Among 12 crystals that contain sulfur, we calculate the volume per atom of one candidate at a time with PBE in VASP, looking for one within 0.40 Å³ of 26.38 Å³. The mean atomic mass of every candidate is already known:

| candidate | structure | mean atomic mass (u) |
|---|---|---|
| ZrS2 | Imma | 52 |
| Sn2SeS3 | R-3m | 69 |
| Ga2Te2S | P-3m1 | 85 |
| In2SiS5 | F-43m | 52 |
| Tb4S | Pm-3m | 134 |
| Sb2S | antifluorite | 92 |
| BaS | CsCl type | 85 |
| Ga2PtS4 | P-62m | 66 |
| Ga2SiS | R3m | 50 |
| Sn4Se3S | Pm | 93 |
| MgS | P1 | 28 |
| Mg3CdS2 | P-3m1 | 42 |

For crystals that contain sulfur, earlier results show that mean atomic mass and volume per atom tend to rise together: a higher mean atomic mass mostly means a larger volume per atom. We use this to pick the next candidate. First up is ZrS2, and its volume per atom is 21.18 Å³. That falls short of the target, which points to a higher mean atomic mass. The choice is Ga2Te2S, with a mean atomic mass of 85 u, and it comes out at 26.43 Å³. That matches the target of 26.38 Å³, so this crystal is the one the search was after.